Goal: find which of 12 crystals that contain nitrogen has a minimum direct gap of 1.9 eV, within 0.1 eV. We calculate the minimum direct gap one candidate at a time with HSE03 in VASP 6.6.1. Before these calculations, all structures had been relaxed with PBE.

The mean atomic mass of each candidate is already known:

\begin{tabular}{lr}
\hline
candidate & mean atomic mass (u) \\
\hline
Hf3Si3N8 (P-6) & 52.27 \\
Y3GaIn2N6 (P4mm) & 54.18 \\
ScGaN2 (Pmmn) & 35.67 \\
YScAl2N4 (Pmm2) & 30.48 \\
La3Ti2N3O4 (Immm) & 51.54 \\
ScBN2 (P3m1) & 20.95 \\
Si2GeN4 (P2\_1/m) & 26.40 \\
La3Sn2N3O4 (Immm) & 63.35 \\
AlIn5N6 (P31m) & 57.09 \\
GaN (zinc blende) & 41.87 \\
YAlGa2N4 (Pm) & 38.92 \\
SiGeN2O (Cm) & 28.95 \\
\hline
\end{tabular}

Earlier results for crystals that contain nitrogen show that those with a higher mean atomic mass mostly have a smaller minimum direct gap, which helps pick the next candidate.

First candidate: YAlGa2N4, with a minimum direct gap of 2.9 eV. Since the value exceeds the target, the next candidate is La3Ti2N3O4, whose mean atomic mass is higher at 51.54 u. Its result is 1.9 eV. So this crystal is the one the search was after. Done after two runs.